Which of 12 crystals that contain antimony has a maximum zone-centre phonon frequency without LO shift of 305.9 cm⁻¹, within 20.0 cm⁻¹? To find out, we calculate the maximum zone-centre phonon frequency without LO shift for one candidate after another with PET-OMat-S in UPET.

The mean atomic mass is already known for every candidate and is listed below.

| candidate | mean atomic mass (u) |
|---|---|
| KV2SbO8 (R-3) | 32.6 |
| TaSbS8 (P422) | 55.9 |
| Cd3Pd3Sb2 (Pm) | 112.5 |
| Al3Sb2As (I-4m2) | 66.6 |
| AlB2Sb2P (I-4m2) | 53.8 |
| CdGeSbN (P3m1) | 80.2 |
| InSbAsN (P3m1) | 81.4 |
| AlIn2Sb2As (P3m1) | 95.8 |
| ScIn4SbAs5N (P3m1) | 84.6 |
| AlGa6Sb7 (Cm) | 92.7 |
| SbAsTe2Se (Imm2) | 106.2 |
| LiTl2SbI6 (Fm-3m) | 129.9 |

Among crystals that contain antimony, a higher mean atomic mass has mostly gone together with a lower maximum zone-centre phonon frequency without LO shift in earlier results. We use this to choose the next candidate.

1. For AlB2Sb2P, the first candidate, the calculation yields 595.1 cm⁻¹.
2. That is too high, so a crystal with a higher mean atomic mass is next: ScIn4SbAs5N, whose mean atomic mass is 84.6 u. It gives 554.6 cm⁻¹.
3. Because the result is too high, we choose SbAsTe2Se next, whose mean atomic mass of 106.2 u is higher. Its value is 174.3 cm⁻¹.
4. A straight line through the last two results puts the target at a mean atomic mass of about 98.7 u. Of the remaining candidates, AlIn2Sb2As comes nearest with 95.8 u, and it gives 300.3 cm⁻¹.

This crystal meets the tolerance, and the search closes after four runs.